The search looks for the biaxial strain in the (001) plane that brings the in-plane stress of TiNbMoN3 (Amm2) to 12.36 GPa within 1.00 GPa, using r2SCAN calculations in VASP. Each run must use one of the following settings: -1.6, -0.8, +0.8 and +1.6 %.

At -0.8 %, the first calculation gives -6.47 GPa.

The current value is too low. Since more stretching needs more tensile stress, the next run uses +1.6 %, which gives 11.79 GPa. That is close enough to 12.36 GPa, and no further runs are made.